Choice of the biaxial strain in the (111) plane for a prescribed volume per atom of Ga (I-43d)

At which biaxial strain in the (111) plane does Ga (I-43d) attain a volume per atom of 17.868 Å³ (tolerance 0.010 Å³)? This is addressed with r2SCAN calculations performed in VASP 6.6.1. Calculations are available only at the following settings: -1, -0.5, 0, +0.5 and +1 %.

At 0 %, the initial calculation yields 17.809 Å³. The current value is too low. Since stretching a crystal usually gives it more volume, the next run uses +1 % and gives 17.872 Å³. This meets the target of 17.868 Å³ within tolerance, and the search stops. Interpolating between the calculated points, 17.868 Å³ is reached at about +0.937 %.